### Searching crystals with the cubic Laves structure for a chosen density of states near the Fermi level

The aim is to find, among 12 crystals with the cubic Laves structure, a crystal with a density of states near the Fermi level of 0.978 states/eV per atom, allowing 0.040 states/eV per atom. Calculations with PBEsol in GPAW are done for one candidate after another. For each candidate, the table below lists the volume per atom obtained in earlier calculations.

```
candidate  volume per atom (Å³)
NbOs2                      15.6
NbRu2                      15.1
MgAu2                      19.2
NbCu2                      13.3
TiCo2                      11.8
ScFe2                      13.5
ZrMo2                      17.8
ZrCo2                      13.2
HfCd2                      20.0
MgAl2                      18.5
TaCr2                      13.5
AlCo2                      11.8
```

Within crystals with the cubic Laves structure, earlier results link a larger volume per atom to a lower density of states near the Fermi level in most cases, which offers a guide for the search.

1. We begin with NbCu2, for which the calculation gives 1.544 states/eV per atom.
2. This is too high, so a crystal with a larger volume per atom is chosen next: ZrMo2, with a volume per atom of 17.8 Å³. It gives 0.558 states/eV per atom.
3. The last two results, joined by a straight line, point to a volume per atom of about 15.9 Å³. We take NbOs2, whose volume per atom of 15.6 Å³ is closest, and obtain 0.996 states/eV per atom.

This crystal is therefore the one being looked for, and the search stops.